Among 16 crystals that contain magnesium, I'm looking for one whose band gap comes to 1.99 eV, within 0.20 eV. Method: HSE06@PBE in GPAW, one candidate per run. All structures come from an earlier relaxation with PBEsol. Known mean atomic mass for all candidates:

```json
[
  {"candidate": "Mg2Hg2Se3S (Fmm2)", "mean atomic mass (u)": 89.85},
  {"candidate": "MgZnSe2 (Pmn2_1)", "mean atomic mass (u)": 61.91},
  {"candidate": "MgCl2 (rutile)", "mean atomic mass (u)": 31.74},
  {"candidate": "CaMgS2 (P4/mmm)", "mean atomic mass (u)": 32.13},
  {"candidate": "Mg2Zn4Ga3InO12 (Pm)", "mean atomic mass (u)": 37.55},
  {"candidate": "MgHfO3 (cubic perovskite)", "mean atomic mass (u)": 50.16},
  {"candidate": "MgCdS2 (R3m)", "mean atomic mass (u)": 50.21},
  {"candidate": "CaMg2As2 (P-3m1)", "mean atomic mass (u)": 47.71},
  {"candidate": "Mg2Zn4GaIn3O12 (Pm)", "mean atomic mass (u)": 41.65},
  {"candidate": "K2BaMgP2O8 (P-3m1)", "mean atomic mass (u)": 30.70},
  {"candidate": "MgZn2HgS4 (P3m1)", "mean atomic mass (u)": 60.49},
  {"candidate": "Mg2Ge5SnO8 (Pm)", "mean atomic mass (u)": 41.15},
  {"candidate": "MgTa2O6 (Cmmm)", "mean atomic mass (u)": 53.58},
  {"candidate": "Mg2HgSeS2 (Imm2)", "mean atomic mass (u)": 65.38},
  {"candidate": "Mg3Br4F2 (I4/mmm)", "mean atomic mass (u)": 47.84},
  {"candidate": "Mg5CdO6 (R3)", "mean atomic mass (u)": 27.49}
]
```

Guide for the choice: in earlier results for crystals that contain magnesium, those with a higher mean atomic mass mostly have a smaller band gap. The first run is for Mg2Zn4GaIn3O12: 2.42 eV. That's too high, so next is a crystal with a higher mean atomic mass: CaMg2As2, at 47.71 u. It gives 1.94 eV. This result fits, so this crystal is the answer and the search ends.